### A worked search: matching a target band gap among crystals that contain antimony

We want to find, among 10 crystals that contain antimony, a crystal with a band gap of 1.13 eV, allowing 0.03 eV either way. The band gap is calculated for one candidate after another with G0W0@PBE in VASP. Before these calculations, the crystal structures had been relaxed with a different method, PBEsol.

The table below gives the mean atomic mass of each candidate, which we know beforehand.

| candidate | structure | mean atomic mass (u) |
|---|---|---|
| LiSbTe2 | R-3m | 96 |
| Al2InSb2As | I-4m2 | 81 |
| B2SbAs | P3m1 | 55 |
| Al4Sb3P | Pmm2 | 63 |
| Al2GaSb3 | Imm2 | 81 |
| Al3GaSb3As | Cm | 74 |
| KMgSb | P4/nmm | 62 |
| Y2Ni2BiSb | R3m | 104 |
| Al3SbAsP | Imm2 | 51 |
| FeSbS | P2_1/c | 70 |

For crystals that contain antimony, earlier results suggest that a higher mean atomic mass usually goes with a smaller band gap. This helps us decide which candidate to try.

1. Starting with Al2InSb2As, we get a band gap of 1.02 eV.
2. Since the value falls short, we look for a lower mean atomic mass. Al3GaSb3As has 74 u, and its result is 1.15 eV.

This is within the tolerance of the target, so this crystal is the one we were looking for.